We search for the strain along [1-100] under uniaxial stress that brings the minimum optical phonon frequency of TiSiC2 (P6_3mc) to 95.0 cm⁻¹. The tolerance is 1.0 cm⁻¹. All runs use PBE in VASP 6.6.1. Runs are possible only at -4.5, -3, -1.5 and 0 %.

The search begins with a run at 0 %, which gives 101.7 cm⁻¹. The first run sat at the edge of the available settings. Its value came out too high. All remaining candidates lie on one side, and -1.5 % is next. It yields 95.4 cm⁻¹. This result meets the target. The search stops after two runs.